The question was which biaxial strain in the (001) plane brings the density of ZrMo2 (cubic Laves) to 8.472 g/cm³, give or take 0.008 g/cm³. I answered it with PET-OMat-S runs in UPET. We can only run it at -0.8, 0, +0.8 and +1.6 %.

The first run, at 0 %, gave 8.523 g/cm³. We are too high at this point. It is known that stretching a crystal usually lowers its density. That points to +0.8 %, which gives 8.468 g/cm³. This lies within the tolerance of the target. The search took two runs. Between the runs, an interpolation puts exactly 8.472 g/cm³ near +0.742 %.